Goal: among 9 films that contain selenium, find one with an electron affinity of 3.86 eV (tolerance 0.04 eV). Each candidate is calculated separately in SIESTA 5.4.2 at the PBE+D3(BJ) level. Relaxation of the structures was done separately, with PBE, before the runs listed here.

Listed here: band gap for every candidate, taken from earlier calculations.

```
candidate        crystal structure    film  band gap (eV)
Sb4Te5Se(010)                   Cm   4.2 Å           1.51
CsBSe3(001)                 P2_1/c   6.1 Å           1.57
Zn2SeS(11-20)                 P3m1   5.9 Å           2.79
Mg5Se2S3(11-20)                R3m   6.2 Å           2.97
MgZnSe2(10-10)              P6_3mc   7.2 Å           1.98
InCuSe2(110)                 I-42d   8.3 Å           0.73
BeCdTeSe(11-20)               P3m1   8.3 Å           2.01
MgHgTeSe(11-20)                R3m  11.2 Å           1.35
Cd5Se2S3(11-20)                R3m   4.3 Å           2.27
```

Among films that contain selenium, a larger band gap mostly goes with a smaller electron affinity, according to earlier results. The choice follows this. Beginning with CsBSe3(001) gives 2.78 eV. The result is below target. Next comes InCuSe2(110), whose band gap is smaller at 0.73 eV, and it gives 4.22 eV. The result is above target. Next comes MgHgTeSe(11-20), whose band gap is larger at 1.35 eV, and it gives 3.84 eV. That matches. Search done after three runs.